### Effect of biaxial strain in the (001) plane on the volume per atom of Zn2SnO4 (Pbam)

The target is a volume per atom of 12.254 Å³ for Zn2SnO4 (Pbam), within 0.010 Å³. To find the biaxial strain in the (001) plane that gives it, runs with PBE in VASP were made. For this search, the permitted settings are -0.5, 0, +0.5 and +1 % and no others.

A first run at 0 % results in 12.097 Å³. It is known that stretching a crystal usually gives it more volume. As the current value is too low, the next setting is +1 %, and it gives 12.249 Å³. The target of 12.254 Å³ is met within the tolerance, and no further runs are needed.